For NaCl (rock salt), the share of Cl replaced by H that brings the lattice parameter a to 4.8624 Å within 0.0400 Å was sought through calculations with PBE in Quantum ESPRESSO. Calculations can be performed only at the following settings: 0, 25, 50, 75 and 100 %.

Initially, a value of 5.5935 Å was obtained at 25 %. As the value was too high and the direction of change was not yet known, a second run was made at 75 %. It gave 5.2248 Å. Since the last step approached the target without reaching it, the setting was moved further, to 100 %, yielding 4.8359 Å. The target of 4.8624 Å was thus met within the tolerance, and no further runs were made.